At which pressure does the Fermi velocity of LaS (rock salt) reach 7.492 ×10⁵ m/s, within 0.020 ×10⁵ m/s? We answer this with PBEsol calculations in Quantum ESPRESSO. Our setup supports runs at 0, 2, 4 and 6 GPa only.

We start at 6 GPa and obtain 7.752 ×10⁵ m/s.

An extreme setting gives the first value, and that value is too high. The search therefore continues on the one remaining side with 4 GPa, which returns 7.623 ×10⁵ m/s.

A straight line through the last two runs reaches the target at about 2.0 GPa. The nearest available setting is 2 GPa, which gives 7.483 ×10⁵ m/s.

With the result inside the tolerance around the target of 7.492 ×10⁵ m/s, the search finishes after three runs.

For reference, the following table lists the runs described above in chronological order.

```
pressure (GPa)  mean Fermi velocity (×10⁵ m/s)
6                                        7.752
4                                        7.623
2                                        7.483
```